**Matching a prescribed mean nearest-neighbour distance within a set of crystals of space group Pm that contain nitrogen**

To find which of 12 crystals of space group Pm that contain nitrogen reaches a mean nearest-neighbour distance of 1.916 Å within 0.010 Å, the candidates are calculated one by one with WC in SIESTA.

The following table gives the known mean atomic mass of every candidate.

| candidate | mean atomic mass (u) |
|---|---|
| Si3Ge3N8 | 30 |
| ZnIn6SiN8 | 56 |
| Zn3MoN4 | 44 |
| Al2In2As3N | 65 |
| Hf3Si3N8 | 52 |
| BaPbC2S2N2Cl2 | 53 |
| Ge3Sn3N8 | 49 |
| HfTi5C3N3 | 41 |
| Si3Pb3N8 | 58 |
| Ti3Si3N8 | 24 |
| Zr3Si3N8 | 34 |
| Hf3Ge3N8 | 62 |

Earlier results for crystals of space group Pm that contain nitrogen show that those with a higher mean atomic mass mostly have a larger mean nearest-neighbour distance. This guides the choice among the candidates.

First, Hf3Si3N8 is calculated, giving a mean nearest-neighbour distance of 1.824 Å.

Since the value is too low, a crystal with a higher mean atomic mass is chosen next. This is Si3Pb3N8, with 58 u, and it gives 1.876 Å.

According to a linear estimate from the last two results, the target lies at a mean atomic mass of about 63 u. Among those left, Hf3Ge3N8 is nearest (62 u) and gives 1.917 Å.

The tolerance is satisfied, which identifies this crystal as the one the search was looking for.